Finding the right biaxial strain in the (0001) plane for a target band gap of MgZnSe2 (P6_3mc)

We want to find the biaxial strain in the (0001) plane at which MgZnSe2 (P6_3mc) has a band gap of 1.501 eV, to within 0.020 eV. The calculations use PBE in VASP. In this set of calculations, runs are possible at 0, +1.2, +2.4 and +3.6 % and nowhere in between.

At 0 %, the first result is 1.555 eV. We started at the edge of the range and landed too high. From here the search can only go one way, so we try +2.4 %. This gives 1.291 eV. Between 0 % and +2.4 % lies the answer, so we go to +1.2 % next. The result is 1.432 eV. Neither 0 % nor +1.2 % gives a result within the tolerance, although the target of 1.501 eV lies between them. Of the two, 0 % comes closest with 1.555 eV. Drawing a straight line between the two results, we would reach the target at about +0.5 %.